The share of P replaced by As is sought at which the density of CaHgP (P-62m) comes to 6.665 g/cm³, to within 0.030 g/cm³. Runs use PBE with VASP. The answer is limited to the computed settings, which are 0, 33.3, 66.7 and 100 %.

Starting at 66.7 %, the run gives 6.826 g/cm³. The value is above the target. With one point the direction is unknown, so the next run is at 33.3 %, giving 6.650 g/cm³. This meets the target: at 33.3 % the result is 6.650 g/cm³, after two runs.